### Which biaxial strain in the (110) plane gives MnN (zinc blende) the wanted volume per atom

At which biaxial strain in the (110) plane does the volume per atom of MnN (zinc blende) reach 9.573 Å³, within 0.010 Å³? This is answered with r2SCAN calculations in VASP 6.6.1. Calculations can be carried out only at the following settings: -2, -1, 0, +1 and +2 %.

The first run, at 0 %, gives 9.469 Å³.

Because stretching a crystal usually gives it more volume, a value that is too low indicates which side to search next. The choice is +2 %, giving 9.574 Å³.

This is within the tolerance of the target, and the search ends.